The question is at which biaxial strain in the (001) plane the density of Ni2CuSn (Ama2) reaches 9.47 g/cm³, within 0.02 g/cm³. Calculations with PET-MAD-S 1.6 in UPET answer it. No settings other than -2.4, -1.2, 0, +1.2 and +2.4 % were accessible to the calculations.

The search starts at 0 %, which gives 9.62 g/cm³. It is known that stretching a crystal usually lowers its density. As the current value is too high, the next run uses +1.2 % and gives 9.48 g/cm³. The search thus ends after two runs, the target of 9.47 g/cm³ being met within the tolerance.